The task is to find the strain along [0001] under uniaxial stress at which GaAs (wurtzite) has a mean nearest-neighbour distance of 2.4759 Å, to within 0.0008 Å. The mean nearest-neighbour distance is calculated with AM05 in SIESTA 5.4.2. The available settings are 0, +1.2, +2.4 and +3.6 %, and no other values can be run.

The search begins with a run at +1.2 %, which gives 2.4707 Å. The value so far is too low. Since stretching a crystal usually moves its atoms apart, the next setting to try is +2.4 %, which gives 2.4740 Å. The linear estimate from the last two runs is about +3.1 %. The closest setting we can use is +3.6 %, and there the result is 2.4780 Å. Since +2.4 % and +3.6 % are neighbouring settings whose results enclose the target of 2.4759 Å, and neither result falls within the tolerance, no available setting meets the target. We report +2.4 %, which comes closest with 2.4740 Å. A straight line between the two results puts the target at about +3.0 %.